Here we search for one setting. What share of P replaced by As brings the band gap of Mg2PBr (P-6m2) to 1.64 eV? We accept any result within 0.02 eV. The runs use GPAW with HSE06@PBE. A note on structures. These were relaxed with PBEsol before the calculations here. The answer must come from the settings we can actually run. Those are 0, 33.3, 66.7 and 100 %, and only those.

The first run is at 100 %. It gives 1.32 eV. We started at the extreme setting. The value was too low. So we can only move in one direction, and 66.7 % comes next. It gives 1.41 eV. Right direction, too small a step. We continue to 0 %. There the value is 1.63 eV. The result lies within the tolerance. The search is over after three runs.